Using PET-MAD-S 1.6 in UPET 0.3.1, we calculate the shear modulus of 12 crystals that contain niobium one at a time until one reaches 53.5 GPa, within 4.0 GPa. For reference, the table lists the formation energy of each candidate, taken from earlier calculations.

\begin{tabular}{lrr}
\hline
candidate & structure & formation energy (eV/atom) \\
\hline
NbMoN2 & P-31m & -0.8576 \\
ScNbB2 & Pmn2\_1 & -0.7664 \\
Nb6AlPb & Pm-3 & -0.1086 \\
TaNbAsN & Cm & -0.8078 \\
Nb2AsP & P-6m2 & -0.9623 \\
Ta2NbGe6 & C222 & -0.2382 \\
NbS & I4\_1md & -1.1012 \\
SrTa2NbC6 & Cm & -0.0361 \\
TaNbSb2 & Imm2 & -0.0769 \\
NbAu3 & P4/mmm & -0.1113 \\
Ta2NbW5 & I4/mmm & -0.0664 \\
Ti3Nb3Al2C4 & P3m1 & -0.8304 \\
\hline
\end{tabular}

Within crystals that contain niobium, those with a higher formation energy have in earlier results mostly shown a lower shear modulus, so the formation energy serves as a guide when choosing among the candidates.

Nb6AlPb is calculated first, and its shear modulus is 61.8 GPa.

The result is too high, so we pick SrTa2NbC6, which has a higher formation energy of -0.0361 eV/atom. Its calculation gives 52.4 GPa.

This crystal satisfies the target of 53.5 GPa, which ends the search.